## Screening of crystals of space group Cm for a set effective hole mass

Among 14 crystals of space group Cm, a crystal with an effective hole mass of 3.2 mₑ, within 0.1 mₑ, is sought. Each effective hole mass comes from an LDA calculation in GPAW 26.7.0, done one candidate after another. Before these calculations, all structures were relaxed with PBEsol.

For the candidates, earlier calculations provide the minimum direct gap listed here.

```
candidate    minimum direct gap (eV)
Al3BiO6                        0.430
AlGa3O6                        2.711
ZnPbS2                         1.409
Al3InO6                        1.717
Cd5PbTeSe5                     1.125
MgZn3Hg2Te6                    0.295
ZnSn5O6                        1.031
Bi4Te3S3                       0.517
MgCd5TeSe5                     0.448
AlGaIn2O6                      1.511
SnPI                           0.472
Ga5InAs3P3                     0.578
Al2GaAsP2                      1.477
Ga3InP4                        1.069
```

The choice is guided by earlier results for crystals of space group Cm: those with a larger minimum direct gap mostly have a larger effective hole mass.

The search begins with ZnPbS2, which gives 0.4 mₑ. Since the result is too low, AlGa3O6 is chosen for its larger minimum direct gap (2.711 eV). It gives 3.2 mₑ. Here the result falls within the tolerance, identifying this crystal as the one looked for.